# Finding the share of Hf replaced by Zr at which Y2Hf2O7 (Fd-3m) reaches a target formation energy

Question: at which share of Hf replaced by Zr does the formation energy of Y2Hf2O7 (Fd-3m) reach -3.40 eV/atom, within 0.01 eV/atom? Calculations with SevenNet-l3i5 in SevenNet 0.13.0 answer it. Runs are possible only at 0, 25, 50, 75 and 100 %.

A run at 25 % opens the search with -3.52 eV/atom.
That is too low. One run does not show which way to go, so a second run follows at 75 %. It gives -3.45 eV/atom.
The last step went the right way but not far enough, so the next run goes on to 100 %. It gives -3.41 eV/atom.
This meets the target: at 100 %, the value is -3.41 eV/atom, after three runs.